The question was which of 8 crystals that contain magnesium had a minimum direct gap of 7.2 eV, within 0.2 eV. We calculated the minimum direct gap one candidate at a time, with mBJ in VASP. We did not relax the structures here. That had been done earlier with PBEsol. Each candidate came with a known mean atomic mass, shown below.

| candidate | mean atomic mass (u) |
|---|---|
| MgTe3 (P-42_1m) | 102 |
| MgZnTe2 (P-4m2) | 86 |
| Mg4SiSnO8 (F-43m) | 27 |
| MgTiO3 (R3m) | 24 |
| MgHgSe2 (P3m1) | 96 |
| MgZnCd2S4 (P3m1) | 55 |
| Mg3Zn2CdO6 (Cm) | 34 |
| MgSiO3 (C2/c) | 20 |

Among crystals that contain magnesium, a higher mean atomic mass had mostly gone with a smaller minimum direct gap in earlier results. We used this to choose. A first calculation on Mg4SiSnO8 gave a minimum direct gap of 5.1 eV. Below the target. A crystal with a lower mean atomic mass was needed. We took MgSiO3 (20 u), which gave 7.1 eV. MgSiO3 met the target with 7.1 eV. We stopped after two runs.